Which of 15 crystals that contain indium has a band gap of 2.49 eV, within 0.10 eV? We calculate the band gap one candidate at a time with HSE06@PBE in GPAW. The geometries come from an earlier relaxation with PBE.

Below is the mean atomic mass for all candidates, known before the search starts.

\begin{tabular}{lrr}
\hline
candidate & structure & mean atomic mass (u) \\
\hline
AlGaIn2AsP3 & Cm & 61.8 \\
Cs2InAuBr6 & Pmn2\_1 & 105.7 \\
LaIn2BO6 & R32 & 47.5 \\
Al2InP3 & R3 & 43.6 \\
LiInAg6O4 & R-3m & 69.4 \\
AlInO3 & I4/mcm & 38.0 \\
Al5GaIn2O12 & P1 & 31.3 \\
Ga2In3BN6 & P3m1 & 48.2 \\
YAl2InO6 & R3 & 35.4 \\
Al2GaInSb4 & P-42m & 90.7 \\
Al2In2SbAs3 & Fmm2 & 78.8 \\
Al2In2SbAs2P & Pm & 73.3 \\
AlIn2As2P & Cm & 72.9 \\
Al2GaInAsP3 & Pmm2 & 50.8 \\
Al3InP4 & P-43m & 40.0 \\
\hline
\end{tabular}

For crystals that contain indium, earlier calculations suggest that the mean atomic mass and the band gap tend to move in opposite directions: a higher mean atomic mass mostly means a smaller band gap. That guides which candidate to try. Our first calculation is for Ga2In3BN6 and gives 1.10 eV. Below the target. Al5GaIn2O12 has a lower mean atomic mass, 31.3 u, and gives 4.56 eV. A straight line through the last two results puts the target at a mean atomic mass of about 41.4 u. Of the candidates left, Al3InP4 comes nearest (40.0 u), and it gives 2.44 eV. That meets the target: Al3InP4 gives 2.44 eV, close enough to 2.49 eV. This took three runs.